## Searching crystals of space group Amm2 for a wanted maximum zone-centre phonon frequency without LO shift

The task is to find, among 10 crystals of space group Amm2, a crystal with a maximum zone-centre phonon frequency without LO shift of 768.77 cm⁻¹ within 8.00 cm⁻¹. We calculate one candidate after another with SevenNet-l3i5+D3(BJ), using SevenNet.

From earlier calculations, I already know the mean nearest-neighbour distance of every candidate:

| candidate | mean nearest-neighbour distance (Å) |
|---|---|
| Al4SbAs2P | 2.4410 |
| BaSrZr2O6 | 2.2299 |
| KZr2AlO6 | 1.9734 |
| Ba3HfTi2O9 | 2.1114 |
| BaSrTi2O6 | 2.0735 |
| AlGaB2N4 | 1.6955 |
| YTaPb2O6 | 2.0634 |
| KZr2BiO6 | 2.1518 |
| ScVPb2O6 | 1.9765 |
| BaTi2SnO6 | 1.9988 |

Among crystals of space group Amm2, a larger mean nearest-neighbour distance mostly goes with a lower maximum zone-centre phonon frequency without LO shift, according to earlier results. This guides which candidate I pick next. The first candidate is Al4SbAs2P, and its maximum zone-centre phonon frequency without LO shift is 383.31 cm⁻¹. With the result below the target, we turn to a smaller mean nearest-neighbour distance. The candidate KZr2AlO6 has a mean nearest-neighbour distance of 1.9734 Å and gives 846.08 cm⁻¹. Drawing a straight line through the last two points, we find the target at a mean nearest-neighbour distance of roughly 2.0515 Å. We choose YTaPb2O6, whose mean nearest-neighbour distance of 2.0634 Å lies closest, and obtain 766.41 cm⁻¹. The search stops here, after three runs, because this crystal meets the target closely enough.